Aim: to find which of 8 crystals that contain iodine has a maximum atomic spin moment of 1.9 μB, within 0.1 μB. The maximum atomic spin moment is calculated with rVV10 in VASP 6.6.1, one candidate at a time.

The candidates and their volume per atom, as obtained in earlier calculations, are set out below.

```
candidate         volume per atom (Å³)
TiCrI6 (R3)                       35.1
VMoI6 (P-31m)                     35.2
CrI3 (R-3)                        34.4
TiFeI6 (R3)                       34.9
MnI2 (C2/m)                       33.7
FeI2 (CdI2 type)                  31.7
TiAlI6 (R3)                       36.0
Mn2PI (P3m1)                      24.3
```

For crystals that contain iodine, previous results show that the maximum atomic spin moment is mostly smaller where the volume per atom is larger. The next candidate is chosen with this in mind.

Candidate 1: FeI2. Result: 3.4 μB. Since the value lies above the target, TiAlI6 is chosen for its larger volume per atom of 36.0 Å³. Its result is 0.8 μB. The last two results, taken on a straight line, point to a volume per atom of about 34.2 Å³. The next candidate is therefore CrI3 (34.4 Å³), giving 3.0 μB. Linear estimate from the last two results: a volume per atom of about 35.2 Å³. The closest candidate left is VMoI6, at 35.2 Å³, which gives 1.8 μB. The value 1.8 μB for VMoI6 satisfies the target of 1.9 μB, which ends the search after four runs.